Choosing the share of Be replaced by Mg at which BeTe (zinc blende) attains a required lattice parameter a

We want the share of Be replaced by Mg at which BeTe (zinc blende) has a lattice parameter a of 6.4656 Å, within 0.0400 Å. To find it, runs are made with PBEsol in Quantum ESPRESSO. A run may be requested at 0, 25, 75 and 100 %, but not at any other setting.

Starting at 75 %, we obtain 6.2300 Å. This is below the target. With only one result, the direction is not yet known, so a second run at 25 % is needed. It yields 5.8262 Å. The direction was wrong, so we try 100 %, on the opposite side. The result is 6.4381 Å. That is close enough to the target to count, and the search ends here.